Sought is a crystal among 16 point defects in crystals that contain sulfur whose change in volume per atom is 1.1 % (within 0.1 %). Candidates are calculated one after the other with CHGNet 0.3.0+D3(BJ), using the chgnet package.

The distance to the site's neighbours of each candidate, known from earlier calculations, is listed in the table below.

| candidate | crystal structure | defect | mean distance to neighbours (Å) |
|---|---|---|---|
| CdS | wurtzite | 25% Sb | 2.74 |
| Mo3TeSe4S | Cm | P-doped, cell of 27 atoms | 2.44 |
| Ga4Te3S | P3m1 | Ge-doped, −2% biaxial strain in the (0001) plane, cell of 32 atoms | 2.65 |
| Mg3Zn2S5 | I4/mmm | 16.7% Ag | 2.63 |
| AlCuSeS | Cm | 25% Cl, −2.25% biaxial strain in the (11-20) plane | 2.56 |
| MoS2 | P6_3/mmc | 12.5% Cu | 2.41 |
| ZnGa2S4 | I-4 | Cd-doped, cell of 35 atoms | 2.53 |
| CuCSN | R3m | B-doped, cell of 52 atoms | 1.27 |
| ZrHf2S6 | P-3m1 | I-doped, cell of 36 atoms | 2.90 |
| Ga4SeS3 | P3m1 | Ge-doped, cell of 32 atoms | 2.45 |
| Ga2SeS | P3m1 | 12.5% Zn | 2.42 |
| SbSBr | Pnma | Cl-doped, cell of 24 atoms | 2.77 |
| Mo4Se5S3 | Cm | 20% P | 2.43 |
| HfSnSe3S | P3m1 | As-doped, cell of 24 atoms | 2.69 |
| SnSeS | Cm | 8.33% Bi | 2.84 |
| ZnS | wurtzite | Be-doped, cell of 36 atoms | 2.14 |

For point defects in crystals that contain sulfur, earlier results indicate that the change in volume per atom is mostly larger when the distance to the site's neighbours is larger. This trend was applied when selecting candidates. The first candidate is B-doped CuCSN, for which -1.2 % is obtained. The value lies below the target, and a candidate with a larger distance to the site's neighbours is taken: Be-doped ZnS (2.14 Å), which gives -1.5 %. For Be-doped ZnS, the value moved away from the target, contrary to the rule of thumb. The distance to the site's neighbours is therefore not the only factor, and the search goes on. With the result below the target, I-doped ZrHf2S6 is calculated next, as its distance to the site's neighbours of 2.90 Å is larger. This yields 1.4 %. The linear estimate from the last two results is a distance to the site's neighbours of about 2.82 Å. The remaining candidate nearest to that is SnSeS with 8.33% Bi, at 2.84 Å, and it gave 1.0 %. Since the result lies within the tolerance of the target, the search among the crystals is ended here, after four runs.